### Target formation energy in crystals that contain zirconium: candidate search

The question is which of 8 crystals that contain zirconium reaches a formation energy of -2.7286 eV/atom within 0.0800 eV/atom. Calculations with LDA in Quantum ESPRESSO address one candidate at a time.

The mean nearest-neighbour distance of each candidate is known from earlier calculations:

| candidate | mean nearest-neighbour distance (Å) |
|---|---|
| ZrS (P4/nmm) | 2.5749 |
| ZrTiSn2O6 (P4mm) | 2.0130 |
| Zr6MnTe2 (P-62m) | 2.7667 |
| BaZrSeO2 (P4/mmm) | 2.3950 |
| ZrHfSi2 (Pmmm) | 2.7009 |
| ZrHfN2 (P-6m2) | 2.2432 |
| ZrCo6Si6 (P6/mmm) | 2.3315 |
| ZrS (rock salt) | 2.5661 |

Guide for the choice: in earlier results on crystals that contain zirconium, those with a larger mean nearest-neighbour distance mostly had a higher formation energy. Starting with ZrS (P4/nmm), the calculation gives -1.7472 eV/atom. Above target. ZrCo6Si6, whose mean nearest-neighbour distance is smaller at 2.3315 Å, gives -0.7025 eV/atom. Against the rule of thumb, ZrCo6Si6 lies further from the target. So mean nearest-neighbour distance does not decide alone. The search goes on. A candidate with a smaller mean nearest-neighbour distance should bring the value down. The next one is ZrTiSn2O6, whose mean nearest-neighbour distance is 2.0130 Å, and it gives -2.6749 eV/atom. This crystal is the one sought. Search complete.